The aim is to find which of 13 crystals of three elements has an elastic constant C11 of 250.9 GPa, within 10.0 GPa. The elastic constant C11 is calculated for one candidate at a time with SevenNet-l3i5 in SevenNet.

Earlier calculations provide the mean nearest-neighbour distance of each candidate, as listed below.

```
candidate              mean nearest-neighbour distance (Å)
SiSnC2 (P3m1)                                        1.985
VCd2Ge (P4/mmm)                                      2.874
MnNi3N (P4/mmm)                                      2.023
ZrSnSe4 (P-4m2)                                      2.709
TiSnC2 (R-3m)                                        2.259
LuCo4P2 (P4_2/mnm)                                   2.334
CuAg2Mo2 (I4mm)                                      2.692
SnSiO4 (P-42_1m)                                     1.845
Cd4CBr4 (I4/mmm)                                     2.702
Ni9Sn2Sb (I4/mmm)                                    2.602
NaLiSe (half-Heusler)                                2.810
BePbS2 (R-3m)                                        2.542
ScTaFe2 (Heusler)                                    2.665
```

Earlier results for crystals of three elements show that those with a larger mean nearest-neighbour distance mostly have a lower elastic constant C11. This was used to guide the choice of the next candidate. We start with NaLiSe, which gives an elastic constant C11 of 49.9 GPa. This is too low, so a crystal with a smaller mean nearest-neighbour distance is next: TiSnC2, whose mean nearest-neighbour distance is 2.259 Å. It gives 417.8 GPa. The last two results give a linear estimate of about 2.509 Å for the mean nearest-neighbour distance. Among the candidates left, BePbS2 is closest with 2.542 Å, and its result is 42.8 GPa. A linear estimate from the last two results points to a mean nearest-neighbour distance of about 2.385 Å. The closest remaining candidate is LuCo4P2, with 2.334 Å, which gives 245.2 GPa. This crystal meets the target within the tolerance, which ended the search after four runs.